The search concerns AgI (zinc blende) and asks which biaxial strain in the (001) plane brings its strain normal to the plane to -4.96 %, within 0.50 %. The answer is obtained from PBE calculations in the unnamed plane-wave code. Calculations are available only at -3, -1.5, +1.5 and +3 %.

The first run, at +1.5 %, gives -2.35 %.

The value obtained so far is too high. Since a crystal that is stretched in a plane usually gets thinner across it, the next setting is +3 %, which gives -4.75 %.

This lies within the tolerance, and no further runs are required.